Searching films that contain niobium for a given ionisation energy

Target: an ionisation energy of 7.257 eV, within 0.080 eV. Candidates: 14 films that contain niobium. Method: PBE in CP2K 2026.2, one calculation at a time. A relaxation with PBEsol preceded these calculations.

Earlier calculations give the band gap of each candidate:

| candidate | crystal structure | film | band gap (eV) |
|---|---|---|---|
| NbNO(001) | P2_1/c | 7.6 Å | 1.671 |
| LiNbO3(0001) | R-3 | 9.5 Å | 4.054 |
| YNbSN2(11-20) | P-6m2 | 3.6 Å | 1.389 |
| Nb2O5(010) | Pmmn | 19.3 Å | 1.066 |
| NbCuO3(11-20) | R-3c | 5.1 Å | 1.673 |
| NbBO4(110) | I4_1/amd | 4.4 Å | 2.447 |
| Li2TaNbO6(010) | Amm2 | 13.1 Å | 3.395 |
| Cs2NbCuSe4(100) | Fddd | 5.7 Å | 0.249 |
| NbAlO4(001) | C2/m | 12.3 Å | 3.296 |
| Sc2TaNbO8(001) | Immm | 10.3 Å | 2.130 |
| YNbO4(001) | P2/c | 10.5 Å | 3.463 |
| Li2NbBiO6(11-20) | R-3 | 7.8 Å | 1.047 |
| NaNbO3(11-20) | R3c | 8.2 Å | 2.840 |
| LaNbSi2O8(100) | I-4m2 | 6.9 Å | 2.519 |

The choice rests on earlier results for films that contain niobium. In these, the band gap and the ionisation energy mostly rise together.

The first candidate is NaNbO3(11-20). Its ionisation energy comes out at 7.162 eV.

The result is below the target. So the next pick is NbAlO4(001), with a larger band gap of 3.296 eV. It gives 6.916 eV.

For NbAlO4(001) the value went the wrong way. The rule of thumb failed here. The band gap is not the only factor. The search continues. Since the result is too low, the next candidate has a larger band gap. This is YNbO4(001), with 3.463 eV. Its result: 7.222 eV.

The tolerance is met, so this is the crystal we wanted.